## Which of the crystals that contain tellurium reaches a given effective hole mass

We calculate the effective hole mass of 10 crystals that contain tellurium one by one with LDA (VWN) in FLEUR MaX-R8.1 until one reaches 0.46 mₑ within 0.04 mₑ. For the structures, we rely on a prior relaxation with rev-vdW-DF2.

Earlier calculations give the minimum direct gap of each candidate, as the following table lists.

```
candidate   structure  minimum direct gap (eV)
MoTeSe         P6_3mc                      1.2
GeSnTeS           R3m                      0.3
GeBi4Te7        P-3m1                      0.4
WTe2         P6_3/mmc                      1.0
Sc4GeTe7        P-3m1                      1.0
LaTeCl         P6_3mc                      2.2
ScGe2SbTe5       P3m1                      0.4
Ge2TeS            R3m                      0.6
GeSnTeSe       P2_1/m                      0.4
Ge4TeSeS2          Pm                      0.7
```

Among crystals that contain tellurium, a larger minimum direct gap mostly goes with a larger effective hole mass, according to earlier results. The search uses this to pick the next candidate.

1. The first candidate is GeSnTeS, and its effective hole mass comes out as 0.16 mₑ.
2. The value falls short of the target, so we move to Ge4TeSeS2, whose minimum direct gap of 0.7 eV is larger. It gives 0.30 mₑ.
3. From a linear estimate through the last two results, the target lies at a minimum direct gap of about 1.2 eV. The closest remaining crystal, MoTeSe (1.2 eV), gives 1.18 mₑ.
4. The value exceeds the target, so we move to WTe2, whose minimum direct gap of 1.0 eV is smaller. It gives 0.48 mₑ.

This crystal meets the target of 0.46 mₑ, and the search stops.